Among 10 films that contain platinum, I looked for one with a maximum atomic spin moment of 4.136 μB to within 0.100 μB, running r2SCAN in VASP 6.6.1 on one candidate after the other. All geometries come from an earlier relaxation with PBEsol.

Earlier calculations give the density of states near the Fermi level for every candidate, listed below.

| candidate | crystal structure | film | DOS within 0.2 eV of the Fermi level (states/eV per atom) |
|---|---|---|---|
| MnPt3(111) | – | 9 Å, Mn at the surface | 0.83 |
| CePt(110) | Cmcm | 3.6 Å | 1.19 |
| Ni2PdPt(001) | – | 9 Å, Pt at the surface | 0.82 |
| Ti3Au2Pt(110) | – | 7 Å, Pt at the surface | 0.92 |
| FeNiPt(11-20) | P3m1 | 6.6 Å | 0.74 |
| VPt3(100) | I4/mmm | 3.8 Å | 0.96 |
| FePt2Ru(110) | – | 8 Å, Ru at the surface | 0.72 |
| MnFe2NiPt2(110) | P4/mmm | 3.8 Å | 0.67 |
| CoNiPt(110) | I4mm | 3.7 Å | 1.01 |
| Fe2Co2NiPt(010) | Amm2 | 5.5 Å | 0.74 |

For films that contain platinum, earlier results link a higher density of states near the Fermi level to a smaller maximum atomic spin moment in most cases. This is used to pick the next candidate.

Starting with Ni2PdPt(001), the calculated maximum atomic spin moment is 0.995 μB.

Too low. The next candidate is MnFe2NiPt2(110), whose density of states near the Fermi level is lower at 0.67 states/eV per atom, and it gives 4.183 μB.

That matches the target within the tolerance, so the search stops with this crystal.